## Finding the biaxial strain in the (10-10) plane that gives In4AsP3 (R-3m) a chosen density

The aim is to find the biaxial strain in the (10-10) plane at which In4AsP3 (R-3m) has a density of 6.688 g/cm³, within 0.006 g/cm³. The runs were made with GFN1-xTB in tblite 0.8.0. For this question the available settings are -2.4, -1.6, -0.8 and 0 %. No other values can be computed.

At 0 %, the first run yields 6.562 g/cm³. It is known that stretching a crystal usually lowers its density. As the value obtained so far is too low, the search moves to -1.6 %, and the result there is 6.646 g/cm³. A straight line through the last two runs reaches the target at about -2.40 %. The nearest available setting is -2.4 %, which gives 6.691 g/cm³. Since this falls within the tolerance, the search is complete after three runs.